The aim here is to identify, among 13 crystals of four elements, a crystal whose volume per atom equals 10.6 Å³ within 0.6 Å³. Candidates are calculated one after another with PET-MAD-S 1.6 in UPET. The following table lists the candidates together with their known mean atomic mass.

| candidate | structure | mean atomic mass (u) |
|---|---|---|
| Sc2GaIn3N6 | Cm | 49 |
| YZn3As2P | P-6m2 | 67 |
| Ta4VCN4 | Cm | 84 |
| ScAl2Ga3N6 | P31m | 33 |
| In3AgAs2Te2 | P-4m2 | 107 |
| AlIn5P2N4 | Cm | 60 |
| SrCu4TeC | R3m | 69 |
| ZrTeH2O6 | R-3 | 32 |
| InBSbN | R3m | 65 |
| Ga2In2AsP3 | Pm | 67 |
| ZrHfTi2O8 | Amm2 | 41 |
| K4TaNb3S12 | R3m | 50 |
| TiNbSiC | P4/mmm | 45 |

In earlier results for crystals of four elements, the mean atomic mass and the volume per atom mostly rise together, those with a higher mean atomic mass having a larger volume per atom. This serves as a guide to the choice.

1. The search begins with AlIn5P2N4, whose volume per atom is calculated to be 17.4 Å³.
2. Since the value exceeds the target, the next candidate should have a lower mean atomic mass. The choice falls on ZrHfTi2O8 (41 u), which gives 10.6 Å³.

With this value, the crystal meets the target of 10.6 Å³ and the search is complete after two runs.